At what pressure does NbAl3 (I4/mmm) reach a density of 4.925 g/cm³, within 0.020 g/cm³? Calculations with PBEsol in VASP 6.6.1 can answer that, as follows. Runs can be set up at 0, 5, 10 and 15 GPa, but not at any setting other than these.

I started at 0 GPa, which gives 4.611 g/cm³.
The value so far is too low. Since pressure raises the density, the next setting to try is 10 GPa, which gives 4.924 g/cm³.
That is within tolerance of the target, so the search stops here.